The runs below search for the pressure that gives Mg7MnAs4 (P-42m) a density of 3.38 g/cm³, allowing 0.01 g/cm³ either way. They were done with PBE in VASP. Calculations exist at 0, 1, 2 and 3 GPa. Settings in between were not run.

Starting at 0 GPa, the calculation gives 3.13 g/cm³. So far the value is too low. It is known that pressure raises the density. This points to 1 GPa as the next setting, and the run there gives 3.21 g/cm³. Drawing a straight line through the last two results puts the target near 3.1 GPa. The closest setting that can be used is 3 GPa, and it gives 3.38 g/cm³. Since this falls within the tolerance, the search is complete.